### Screening of crystals of four elements for formation energy

Among 10 crystals of four elements, a crystal with a formation energy of −0.5960 eV/atom within 0.1000 eV/atom is sought. The formation energy is obtained for one candidate after another from LDA calculations in Quantum ESPRESSO 7.5.

Values of the volume per atom from earlier calculations are available for all candidates and are tabulated below.

| candidate | structure | volume per atom (Å³) |
|---|---|---|
| HfTiV2O8 | Imm2 | 10.258 |
| NiRuSiGe | Pm | 12.882 |
| Sr2ZrTiO6 | Fm-3m | 12.560 |
| Sr3ZrTi2O9 | P-3m1 | 12.195 |
| ZrHfSiN3 | P3m1 | 10.044 |
| GaIn2AsN2 | P3m1 | 17.100 |
| Zn2PHO5 | P-1 | 10.275 |
| Ga3BSbP3 | Pmm2 | 18.983 |
| Li4Zn4As3P | P-43m | 15.840 |
| CrAg3ClO4 | P4/nmm | 14.563 |

Earlier results for crystals of four elements show that those with a larger volume per atom mostly have a higher formation energy. This guides the choice of the next candidate. The first candidate is GaIn2AsN2, whose formation energy comes out as −0.1761 eV/atom. With the result too high, a candidate with a smaller volume per atom is selected, namely CrAg3ClO4 at 14.563 Å³. It yields −1.0764 eV/atom. A straight line through the last two results puts the target at a volume per atom of about 15.917 Å³. Of the remaining candidates, Li4Zn4As3P comes nearest (15.840 Å³), and it gives −0.5382 eV/atom. The crystal sought has thus been found after three runs.